This section describes a search for the strain along [001] under uniaxial stress that brings the volume per atom of MnCoNi6 (P4/mmm) to 10.609 Å³, with a tolerance of 0.005 Å³. All runs use PBEsol in VASP. Only the settings -2, -1, 0, +1 and +2 % are available for runs.

A first calculation at +1 % yields 10.664 Å³. So far the result is too high. It is known that stretching a crystal usually gives it more volume. The search is therefore moved to −1 %, and 10.609 Å³ is obtained. The target is thereby met within the tolerance, so no further runs are made.